Here is how I searched the 8 crystals that contain nickel for one with a shear modulus of 52 GPa, to within 1 GPa. Each shear modulus was calculated separately with EAM in LAMMPS. For each candidate, the volume per atom is known from earlier calculations. Here they are:

```
candidate   structure  volume per atom (Å³)
Fe3Ni8Pt         Pmmm                 11.23
AlNiCuPt        F-43m                 12.68
Fe2Co2NiPt       Amm2                 11.51
AlNi             R-3m                 12.24
Co6NiPd        Pmn2_1                 11.66
FeCoNiPd         Pmm2                 12.27
Fe6Ni5Pt       P4/mmm                 11.55
CoNiPt           P3m1                 12.21
```

The choice was guided by earlier results for crystals that contain nickel, where those with a larger volume per atom mostly have a lower shear modulus.

My first choice was AlNi, and its shear modulus turned out to be 61 GPa.

That is too high, so next I took a crystal with a larger volume per atom: AlNiCuPt, whose volume per atom is 12.68 Å³. It gave 31 GPa.

A straight line through the last two results puts the target at a volume per atom of about 12.37 Å³. Of the crystals left, FeCoNiPd comes nearest, at 12.27 Å³, and it gave 50 GPa.

We have now finished three runs without finding a suitable crystal. Taken together, the search rule and the results suggest a volume per atom somewhere between 12.24 Å³ and 12.27 Å³, with 52 GPa as the value we were after, but there is no candidate left to try in that range. For reference, the closest value came from FeCoNiPd, which gave 50 GPa.